Search over pressure for a target bulk modulus of PbS (rock salt)

This search looked for the pressure that brought the bulk modulus of PbS (rock salt) to 65 GPa, within 1 GPa, using PBEsol calculations in VASP 6.6.1. No runs were possible at settings other than 0, 1, 2 and 3 GPa.

At 2 GPa, the first result was 68 GPa. The value exceeded the target, and one run alone gave no direction. A run at 3 GPa followed and gave 73 GPa. A straight line through the last two runs reached the target at about 1.4 GPa. The nearest available setting was 1 GPa, which gave 65 GPa. Since this lay within the tolerance, the search was complete.